# Finding a crystal with a chosen surface energy among films that contain gallium

We search 13 films that contain gallium for one with a surface energy of 0.815 J/m², allowing 0.020 J/m² either way. Each candidate is calculated on its own, with PET-MAD-S 1.6 in UPET.

From earlier calculations we already know the mean nearest-neighbour distance of each candidate. Here they are:

| candidate | crystal structure | film | mean nearest-neighbour distance (Å) |
|---|---|---|---|
| GaInS3(001) | C2/m | 14.0 Å | 2.35 |
| Al2GaIn2As5(11-20) | R3m | 6.2 Å | 2.49 |
| GaIn3Sb2As2(010) | Cm | 4.4 Å | 2.56 |
| Ga2Cu(001) | P4/mmm | 11.5 Å | 2.56 |
| GaInN2(010) | Cm | 6.7 Å | 1.94 |
| GaP(11-20) | wurtzite | 3.9 Å | 2.28 |
| AlGa2SbP2(11-20) | P3m1 | 6.1 Å | 2.39 |
| Al3GaP4(010) | Cm | 7.7 Å | 2.32 |
| GaInSb2(11-20) | P3m1 | 6.7 Å | 2.68 |
| Al2GaSb3(11-20) | P3m1 | 6.5 Å | 2.65 |
| GaSnTe2(110) | P4/mmm | 15.2 Å | 2.97 |
| AlGa4P5(100) | I-4m2 | 5.8 Å | 2.33 |
| GaAu(001) | Pnma | 6.3 Å | 2.59 |

For films that contain gallium, a larger mean nearest-neighbour distance mostly goes with a lower surface energy, as earlier results show. That helps us decide which candidate to try. We begin with Al2GaIn2As5(11-20), and the result is 0.706 J/m². To bring the value up, we go to a crystal with a smaller mean nearest-neighbour distance: AlGa2SbP2(11-20), at 2.39 Å. This gives 0.731 J/m². With a straight line through the last two results, the target should be at a mean nearest-neighbour distance of about 2.05 Å. Nearest to that among the rest is GaInN2(010), at 1.94 Å, which gives 1.519 J/m². A straight line through the last two results puts the target at a mean nearest-neighbour distance of about 2.34 Å. Of the crystals left, AlGa4P5(100) comes nearest, with 2.33 Å, and it gives 0.954 J/m². A linear estimate based on the last two results points to a mean nearest-neighbour distance of about 2.43 Å. We pick GaInS3(001), whose mean nearest-neighbour distance of 2.35 Å is nearest among the remaining crystals, and get 0.810 J/m². This crystal matches the target of 0.815 J/m², so we are done after five runs.